Suppose we need SrZrCo2O6 (P4/mmm) with a mean nearest-neighbour distance of 1.9631 Å, within 0.0010 Å. Which pressure achieves this? Calculations with PET-MAD-S 1.6 in UPET will tell. Calculations are available only at the following settings: 0, 3, 6, 9 and 12 GPa.

A first calculation at 0 GPa returns 1.9858 Å. The value so far is too high. Because pressure usually brings the atoms closer together, the next setting should lie on the side this indicates, so we try 3 GPa. It gives 1.9779 Å. Drawing a straight line through the last two points gives an estimate of about 8.6 GPa. We run the nearest setting, 9 GPa, and get 1.9635 Å. Here the result meets the target within the tolerance, and the search is complete after three runs.